## Searching crystals that contain silicon for a wanted effective hole mass

Using r2SCAN in VASP, we calculate the effective hole mass of 13 crystals that contain silicon, one at a time, until we find one at 2.79 mₑ within 0.10 mₑ. Earlier calculations provide the minimum direct gap of every candidate, as listed here.

| candidate | structure | minimum direct gap (eV) |
|---|---|---|
| SiGe3O8 | C2/m | 3.11 |
| In2Si2O7 | Fd-3m | 3.15 |
| Mg2SiH2O5 | Imm2 | 5.34 |
| ZrSi2GeO8 | Pm | 2.05 |
| KScSiO4 | P6_3 | 4.87 |
| Si5Ge3Sn2 | Cm | 0.56 |
| BeCdSi2P4 | I-4 | 1.70 |
| Zn2SiSnSb4 | I-4 | 0.55 |
| HfSi5N8 | R-3m | 2.48 |
| SiGe11 | P3m1 | 0.45 |
| SiGeN2O | Cm | 4.48 |
| Si3Ge2 | Imm2 | 0.59 |
| SiP12O20 | I23 | 3.90 |

For crystals that contain silicon, earlier results point to a simple trend: the minimum direct gap and the effective hole mass tend to rise together, so a larger minimum direct gap mostly means a larger effective hole mass. That trend guides our choice. First up is In2Si2O7. Its effective hole mass is 1.62 mₑ. The result is below the target. We therefore move to a larger minimum direct gap and try SiGeN2O (4.48 eV), which gives 1.77 mₑ. Too low. The next candidate should have a larger minimum direct gap, so we pick Mg2SiH2O5, with 5.34 eV, and get 6.69 mₑ. From a straight line through the previous two results, the target should sit at a minimum direct gap near 4.66 eV. The best match left is KScSiO4, whose minimum direct gap is 4.87 eV, and it gives 2.75 mₑ. This is the crystal that meets the target, found after four runs.